## A target bulk modulus among crystals of space group Imm2

Among 8 crystals of space group Imm2, the aim is to find one with a bulk modulus of 40.04 GPa, within 5.00 GPa, by calculating the bulk modulus with SevenNet-0 in SevenNet 0.13.0 for one candidate after another.

Values of the mean nearest-neighbour distance for all candidates are available from earlier calculations and appear below.

```
candidate     mean nearest-neighbour distance (Å)
AlGaCu2O4                                    1.90
Ga5Sb4As                                     2.61
SrLaBi                                       3.39
Hf2Ti2NbC2N3                                 2.20
ScGaCu2O4                                    1.90
Al3SbAsP                                     2.47
Mg2Zn2CdO5                                   2.02
Cd2PbTe2Se                                   2.84
```

The choice is guided by earlier results for crystals of space group Imm2: in these, a larger mean nearest-neighbour distance mostly comes with a lower bulk modulus. First comes SrLaBi, with a bulk modulus of 34.39 GPa. Since the result is too low, the next candidate has a smaller mean nearest-neighbour distance. This is Cd2PbTe2Se, at 2.84 Å, and it gives 32.95 GPa. Against expectation, Cd2PbTe2Se led away from the target, so factors besides the mean nearest-neighbour distance matter. The search continues nonetheless. With the result below the target, Ga5Sb4As is chosen for its smaller mean nearest-neighbour distance of 2.61 Å. It gives 43.06 GPa. Since this is within the tolerance of the target value, this crystal is the one that was looked for, found after three runs.